Screening crystals that contain phosphorus for a given transverse speed of sound

This section looks for a transverse speed of sound of 2.93 km/s, within 0.10 km/s, among 10 crystals that contain phosphorus. We compute the transverse speed of sound of each candidate separately, with GFN1-xTB in tblite. Earlier calculations give the mean nearest-neighbour distance of each candidate. The table lists these values.

```
candidate	structure	mean nearest-neighbour distance (Å)
Al2AsP	P3m1	2.39
In4AsP3	R-3m	2.69
Al4As3P	I-42m	2.39
B7As2P3N2	Imm2	1.87
Al7Ga2As6P3	Cm	2.40
AlGa2In3P6	P31m	2.44
AlGaIn2P4	P-4m2	2.45
Al8AsP7	P3m1	2.40
Ga3As2P	I-4m2	2.47
BP	wurtzite	1.98
```

For crystals that contain phosphorus, a larger mean nearest-neighbour distance mostly goes with a lower transverse speed of sound. The search uses this trend to pick candidates.

1. AlGa2In3P6 is calculated first. It gives 2.80 km/s.
2. The result is too low. We turn to a smaller mean nearest-neighbour distance and choose Al7Ga2As6P3 (2.40 Å). It yields 2.89 km/s.

This crystal meets the target of 2.93 km/s. No more candidates need testing.